Question: which of 14 crystals of space group P-3m1 reaches a density of 4.850 g/cm³, within 0.300 g/cm³? I answer it one calculation at a time, with PET-MAD-S 1.6 in UPET. Each candidate with its known mean atomic mass:

```
candidate   mean atomic mass (u)
Cs4PdPtC4                  88.12
Al2GaCl9                   36.89
TiNbAlC                    44.94
In2S3                      65.16
Na2PtSi2                   59.45
Cd2PbSe3                  111.49
Ba2NF                      76.92
AuPdSn2                   135.20
Ba2ZrHfTe6                131.00
InAg2Au                   131.88
InAg3                     109.61
Ca2SF2                     30.04
SrCd2As2                   92.46
SrZn2N2                    49.28
```

Among crystals of space group P-3m1, a higher mean atomic mass has mostly gone with a higher density in earlier results. This guides my choice.

Starting with Cd2PbSe3: 7.415 g/cm³.

That is above the target. Next is Ba2NF, with a lower mean atomic mass of 76.92 u. Result: 5.692 g/cm³.

The last two results, joined by a straight line, point to a mean atomic mass of about 60.03 u. I pick Na2PtSi2, at 59.45 u, and get 3.423 g/cm³.

Linear estimate: the target lies near a mean atomic mass of 70.44 u. The closest remaining candidate is In2S3 (65.16 u), which gives 4.676 g/cm³.

This crystal fits, which ends the search.